**Finding the right biaxial strain in the (0001) plane for the volume per atom of Ga3In2As5 (R3m)**

This search looks for the biaxial strain in the (0001) plane that gives Ga3In2As5 (R3m) a volume per atom of 25.4 Å³, within 0.1 Å³. Each run is a calculation with PBEsol in the unnamed plane-wave code. Runs were possible at a fixed set of values, namely -0.75, 0, +0.75 and +1.5 %.

The first run, at 0 %, gives 24.9 Å³.

The value stands too low at this point. Because stretching a crystal usually gives it more volume, the right move is clear. The search goes to +0.75 %. There it finds 25.1 Å³.

Following a straight line through the last two points leads to about +1.87 %. The nearest setting on offer is +1.5 %, and it yields 25.4 Å³.

That is within the tolerance, so the search ends here.

The table below lists every run described above, in the order in which it was made.

<table>
<tr><th>strain (%)</th><th>volume per atom (Å³)</th></tr>
<tr><td>0</td><td>24.9</td></tr>
<tr><td>0.75</td><td>25.1</td></tr>
<tr><td>1.5</td><td>25.4</td></tr>
</table>